Picking out a crystal with the right minimum direct gap from crystals of space group R-3m

Our goal is a crystal with a minimum direct gap of 7.008 eV, within 0.100 eV, chosen from 15 crystals of space group R-3m. The calculations use HSE06@PBE in GPAW 26.7.0, and we run them for one candidate at a time. These calculations did not relax the structures themselves. The structures had already been relaxed with LDA. We already know the mean atomic mass of every candidate. It is shown in the table below.

| candidate | mean atomic mass (u) |
|---|---|
| RbLaO2 | 64 |
| Na2BrCl | 40 |
| NaInF4 | 36 |
| LiBiF4 | 49 |
| Rb2CdSe2O6 | 49 |
| AlAgO2 | 42 |
| SrCaS2 | 48 |
| SrCaTe2 | 96 |
| K2CdSe2O6 | 40 |
| NaTlF4 | 51 |
| Tl2ICl | 143 |
| Rb2ICl | 83 |
| Na2ICl | 52 |
| NaGaF4 | 28 |
| BaSrO2 | 64 |

Earlier results for crystals of space group R-3m show that those with a higher mean atomic mass mostly have a smaller minimum direct gap. We can use this to guide our choice among the candidates. Our first choice is SrCaS2, and the calculation gives 4.080 eV. Since the value is too low, a crystal with a lower mean atomic mass is chosen next. This is NaGaF4, with 28 u, and it gives 7.214 eV. Joining the last two results with a straight line points to a mean atomic mass near 29 u. We choose NaInF4, whose mean atomic mass of 36 u is closest, and get 6.976 eV. That is within the tolerance, which means we have found the crystal we wanted.